The lattice parameter c of ZnCdO2 (P3m1) as a function of share of Cd replaced by Mg

I looked for the share of Cd replaced by Mg at which ZnCdO2 (P3m1) has a lattice parameter c of 5.4972 Å, allowing 0.0200 Å either way, and used MACE-MPA-0 in MACE for every run. The settings are limited to 0, 33.3, 66.7 and 100 %, so any run has to use one of them.

The search began at 100 %, with a result of 5.2425 Å. The first run, made at the limit of the available settings, produced a value that was too low. All remaining candidates therefore lay on one side of it, and of these I took 66.7 %, which gave 5.3492 Å. The last two runs put the target at about 21 % on a straight line. At 33.3 %, the nearest available setting, I got 5.4980 Å. Since this lies within the tolerance, no further runs were needed. The search took three runs in total.